Screening crystals that contain gallium for a target formation energy

One candidate at a time, the formation energy of 11 crystals that contain gallium is calculated with optB88-vdW in SIESTA 5.4.2 until one lies within 0.040 eV/atom of -1.074 eV/atom.

Each candidate's volume per atom, known from earlier calculations, appears in the following table.

```
candidate,structure,volume per atom (Å³)
AlGaIn2B2As6,Cm,22.1
ScGaN2,R-3m,10.7
GaInTe2,P-6m2,34.0
GaInP2,P-4m2,23.9
Ga3InSe2S2,P3m1,25.5
Ga2In2SbAs3,R3m,28.7
LuAlGa2O6,R3,10.8
Al2GaSb2As,P3m1,28.6
AlGaInN3,P3m1,12.9
AlGa3In2As6,Cm,25.9
AlGa2N3,P6_3mc,11.5
```

Among crystals that contain gallium, a larger volume per atom has mostly gone with a higher formation energy in earlier results. The choice of candidates follows this trend.

First in line is ScGaN2, whose formation energy is -1.323 eV/atom. The value lies below the target, so the search turns to a larger volume per atom and takes AlGaInN3, at 12.9 Å³. This gives -0.804 eV/atom. From a linear estimate through the last two results, the target lies near a volume per atom of 11.8 Å³. The closest remaining candidate is AlGa2N3, at 11.5 Å³, which gives -1.085 eV/atom. Its value matches the target of -1.074 eV/atom within the tolerance, so the search ends here.